I wanted to find the thickness of a hydrogen-capped film with (11-20) faces at which the band gap of Si3Ge (P3m1) reaches 1.20 eV, within 0.10 eV, using PBE calculations in Quantum ESPRESSO 7.5. Only the settings 3.9, 7.8, 11.7 and 15.6 Å are open to me for calculations.

Starting point: 3.9 Å, result 2.86 eV.

Because the first result was too high at the extreme setting, only one side of the range is left to search. I took 7.8 Å next and obtained 1.70 eV.

The value moved the right way, but not enough. The next run, at 15.6 Å, gave 0.92 eV.

The results at 7.8 Å and 15.6 Å enclose the target. A run at 11.7 Å gave 1.16 eV.

The result lies within the tolerance of the target, so no further runs are needed.